### The ionisation energy of Rb2TiCl6 (Fm-3m) as a function of thickness of a film with (111) faces

We search for the thickness of a film with (111) faces that brings the ionisation energy of Rb2TiCl6 (Fm-3m) to 6.626 eV, with a tolerance of 0.005 eV. Each run uses PBEsol in VASP 6.6.1. The choice of settings is limited to 5.7, 11.4, 17.1 and 22.8 Å.

The search begins at 22.8 Å, with a result of 6.611 eV. The first result, taken at an end of the range, was too low. This leaves only one direction open. Running with 11.4 Å gives 6.655 eV. Since the runs at 11.4 Å and 22.8 Å bracket the target, we try 17.1 Å in between and get 6.624 eV. This meets the target of 6.626 eV within the tolerance, and the search stops.